The task is to find a crystal among 12 crystals of space group P-4m2 whose formation energy is −0.4411 eV/atom. A deviation of 0.1000 eV/atom is allowed. We calculate one candidate after another with WC in SIESTA 5.4.2.

Previous calculations provide the volume per atom for all candidates. They are listed in the following table.

| candidate | volume per atom (Å³) |
|---|---|
| Li2NbSe2 | 21.0 |
| BiVO4 | 11.7 |
| ZrHfO4 | 11.0 |
| GaInSb2 | 32.1 |
| ZrTiO4 | 10.4 |
| AlInSbP | 27.4 |
| Li2FeCoP2 | 12.9 |
| Ni2AsBr | 17.8 |
| In2PN | 20.5 |
| MgCdO2 | 14.1 |
| Cu3PtAs2 | 14.8 |
| In2SbP | 30.3 |

The choice is guided by earlier results for crystals of space group P-4m2. In those, the volume per atom and the formation energy mostly increase together. A larger volume per atom therefore points to a higher formation energy.

The first candidate is MgCdO2. Its formation energy comes out as −1.8702 eV/atom.

This is too low. So we pick a crystal with a larger volume per atom: Li2NbSe2, with 21.0 Å³. It gives −0.5631 eV/atom.

Too low. We move to a larger volume per atom and choose AlInSbP (27.4 Å³). The result is −0.1815 eV/atom.

Look at the range of volume per atom that the search points to. It runs from 21.0 Å³ to 27.4 Å³. This range follows from the results so far and from the rule that guided the search. None of the remaining candidates lies in it. Of all crystals tried in the three runs, Li2NbSe2 came nearest, at −0.5631 eV/atom. So the search ends without finding the wanted crystal.